Finding the share of Se replaced by S that gives Pt2TeSe3 (single layer) the wanted lattice parameter a

This section looks for the share of Se replaced by S that brings the lattice parameter a of Pt2TeSe3 (single layer) to 3.678 Å within 0.008 Å. Each run is a PET-MAD-S 1.6+D3(BJ) calculation in UPET 0.3.1. The settings we are able to run are 0, 16.7, 50, 83.3 and 100 %, and no others.

The first run, at 16.7 %, gives 3.774 Å. We are above the target and do not yet know which way to go, so we also run at 50 %. That gives 3.720 Å.

Fitting a straight line to the last two points gives about 76 %. The closest setting we can use is 83.3 %, with a result of 3.680 Å. That falls within the tolerance, so the search is finished.